Which of 9 crystals that contain magnesium has a Debye temperature of 244.1 K, within 10.0 K? The Debye temperature is determined for one candidate at a time with UPET using PET-OMat-S. For each of the candidates, the volume per atom has already been calculated in earlier work, and these values are collected in the table below.

```
candidate           volume per atom (Å³)
Mg2VAlO6 (Cc)                       11.8
BaMg2PbSb (Pmm2)                    30.9
MgCd4Se5 (R3m)                      29.3
Mg2SeS (P-4m2)                      25.0
Mg2Cd4Se3S3 (P3m1)                  27.0
Sr2MgS3 (P-3m1)                     24.3
Mg3Cd3TeS5 (P3m1)                   26.1
NaMgVO4 (Cmcm)                      12.4
Mg2Cd3TeSe4 (Cm)                    30.0
```

Among crystals that contain magnesium, earlier results indicate that a larger volume per atom mostly goes together with a lower Debye temperature, which served as a guide in selecting the next candidate. Calculated first, Mg2SeS has a Debye temperature of 289.9 K. As the result exceeds the target, the search turns to a crystal with a larger volume per atom, namely Mg2Cd4Se3S3 (27.0 Å³), and obtains 218.0 K. A straight line through the last two results puts the target at a volume per atom of about 26.3 Å³. Of the remaining candidates, Mg3Cd3TeS5 comes nearest with 26.1 Å³, and it gives 238.7 K. The crystal thus satisfies the requirement, and the search concluded after three runs.